Finding a wanted longitudinal speed of sound among crystals that contain tungsten

Using PBE in VASP 6.6.1, the longitudinal speed of sound is calculated for candidates from a set of 9 crystals that contain tungsten, one after another, until one reaches 6.10 km/s within 0.08 km/s.

Before the search, the mean atomic mass of all candidates is known. The values are given below.

```
candidate        mean atomic mass (u)
WMo2 (Fmmm)                     125.2
PtW (Pmma)                      189.5
HfWMo2N4 (P2/m)                  76.3
TiW2 (Fmmm)                     138.5
WMoC (P2_1/c)                    97.3
CoRu2W (P4/mmm)                 111.2
WSi2 (I4/mmm)                    80.0
TaW2 (I4/mmm)                   182.9
CuIrW2 (Pmm2)                   155.9
```

Earlier results for crystals that contain tungsten indicate that the mean atomic mass and the longitudinal speed of sound mostly move in opposite directions. Candidates with a higher mean atomic mass are therefore expected to have a lower longitudinal speed of sound.

The search begins with HfWMo2N4, and the calculation gives 7.02 km/s.

The result lies above the target, so the search turns to WMo2, whose mean atomic mass of 125.2 u is higher. Its calculated value is 5.83 km/s.

A straight line through the last two results places the target at a mean atomic mass of about 114.1 u. Of the remaining candidates, CoRu2W comes nearest, with 111.2 u, and it gives 6.12 km/s.

This is close enough to the target of 6.10 km/s, and the search among the crystals ends here.